This search identifies, among 15 crystals of space group Cm, a crystal whose transverse speed of sound equals 2.6 km/s within 0.1 km/s, calculating one candidate at a time (MACE-MPA-0, MACE).

Earlier calculations give the mean nearest-neighbour distance of each candidate:

```
candidate,mean nearest-neighbour distance (Å)
Co2CuPt,2.5381
TaVCN,2.1376
Al5Ni2CuPtIr,2.4802
Ni3Sn2Sb2,2.6176
CuSn5O6,2.1258
Y5ScAs3Te3,2.8827
MgZnAl3InO8,1.9269
TaW2Si5Ge,2.6319
ScAlGa6In4N12,1.9879
B3AsP2,1.9929
Zr3Hf3N4O6,2.0938
CaMgMn3O8,1.9512
Ta2W3N5,2.1624
Sc3Al2GaN6,1.9674
Pd3Rh3Bi5Sb,2.7671
```

Earlier results show that crystals of space group Cm with a larger mean nearest-neighbour distance mostly have a lower transverse speed of sound. The selection follows this trend.

For Al5Ni2CuPtIr, the first candidate, the transverse speed of sound is 2.8 km/s. The result exceeds the target. Next is Co2CuPt, with a larger mean nearest-neighbour distance of 2.5381 Å, which yields 2.6 km/s. The target is reached by Co2CuPt, at 2.6 km/s.